## Finding the biaxial strain in the (010) plane that gives Al3In5N8 (C2/m) its wanted minimum direct gap

For Al3In5N8 (C2/m), we search for the biaxial strain in the (010) plane that brings the minimum direct gap to 2.14 eV, within 0.01 eV. Each run uses HSE06@PBE in GPAW 26.7.0. We use crystal structures that r2SCAN relaxed beforehand. Only the settings -0.5, 0, +0.5 and +1 % are available for a run, and the search stays within them.

Starting at 0 %, we find 2.34 eV. The result lies above the target, and one run leaves the direction open. We therefore calculate at +1 % and find 2.14 eV. This meets the target of 2.14 eV within the tolerance, after two runs in total.